Calculations with rev-vdW-DF2 in Quantum ESPRESSO 7.5 locate the share of Se replaced by Te that brings the volume per atom of Ge2SeS (Pmn2_1) to 24.75 Å³, within 0.10 Å³. The runs are restricted to 0, 25, 50, 75 and 100 %.

Initially, at 25 %, the value is 22.93 Å³. To learn which way raises the value, which is too low, a second run at 50 % follows, with 23.60 Å³. A straight line through the last two runs reaches the target at about 93 %, and the nearest available setting, 100 %, gives 24.72 Å³. The target of 24.75 Å³ is thus met within the tolerance.